Choosing the share of Zn replaced by Cd for a target maximum zone-centre vibration frequency in Mg2Zn4Se5S (P3m1)

This section looks for the share of Zn replaced by Cd that brings the maximum zone-centre vibration frequency of Mg2Zn4Se5S (P3m1) to 315.09 cm⁻¹ within 1.00 cm⁻¹. Each run is a PET-OMAD-S calculation in UPET. The available settings are 25, 50, 75 and 100 %. Nothing in between can be computed.

Starting at 75 %, we obtain 306.84 cm⁻¹. Since the value is too low and one run gives no direction, we try 50 % next, which gives 315.25 cm⁻¹.

With 315.25 cm⁻¹ at 50 %, we are within tolerance, so the search ends here after two runs. Between the runs, an interpolation puts exactly 315.09 cm⁻¹ at roughly 50.5 %.